Out of 11 crystals that contain aluminium, which one has an effective hole mass of 1.197 mₑ within 0.070 mₑ? Candidates are calculated one at a time with AM05 in SIESTA to answer this. Before these calculations, all structures had been relaxed with r2SCAN. For each candidate, the band gap is known from previous calculations and is shown below.

\begin{tabular}{lrr}
\hline
candidate & structure & band gap (eV) \\
\hline
La2LuAlO6 & P-6m2 & 3.4 \\
SrTiAl2O6 & R32 & 1.9 \\
La2ScAlO6 & P-6m2 & 3.2 \\
NbAlPb2O6 & Amm2 & 1.4 \\
Zn6Al3GaO12 & Cm & 1.7 \\
GaAlP2 & Pmc2\_1 & 1.4 \\
La2AlBiO6 & P-6m2 & 2.4 \\
Sr2NbAlO6 & P4/mmm & 0.4 \\
AlGaB2N4 & R3m & 2.6 \\
LaTiAlPbO6 & P4/nmm & 1.6 \\
AlGaIn3P5 & Imm2 & 1.2 \\
\hline
\end{tabular}

Since earlier results for crystals that contain aluminium show that a larger band gap mostly comes with a larger effective hole mass, that relation is used to decide which candidate to try. The search begins with LaTiAlPbO6, for which the effective hole mass is 0.957 mₑ. The value falls short, so the next choice is SrTiAl2O6, whose band gap of 1.9 eV is larger. Its result is 1.292 mₑ. Following a linear estimate based on the last two results, a band gap near 1.8 eV should hit the target. Among the candidates left, Zn6Al3GaO12 (1.7 eV) is nearest and gives 1.266 mₑ. This is the crystal we were looking for, so the search stops here.